Question: at which pressure does the density of YAgSO (I-4m2) reach 5.804 g/cm³, within 0.020 g/cm³? Answered by calculations with PBE in VASP. Settings that can be run are limited to 0, 2, 4 and 6 GPa.

At 6 GPa the first run gives 5.932 g/cm³.

So far the value is too high. The next run uses 4 GPa, chosen because pressure raises the density. It gives 5.816 g/cm³.

That meets the target 5.804 g/cm³ within tolerance. Search stopped after two runs.